### The biaxial strain in the (100) plane at which TaVO5 (Pmn2_1) reaches a chosen density

Using PET-OMat-S in UPET 0.3.1, we calculate the density of TaVO5 (Pmn2_1) at several values of the biaxial strain in the (100) plane until it reaches 5.34 g/cm³, within 0.02 g/cm³. Here the available settings are -3, -1.5, 0, +1.5 and +3 %, and results exist for no others.

Starting at 0 %, the result is 5.53 g/cm³. As the value we have is too high, we use the fact that stretching a crystal usually lowers its density to decide where to go next. This points to +3 %, for which the calculation gives 5.33 g/cm³. Since this lies within the tolerance of the target value, we stop here, having made two runs in total. Interpolating between the runs, we estimate that a value of exactly 5.34 g/cm³ would lie at about +2.85 %.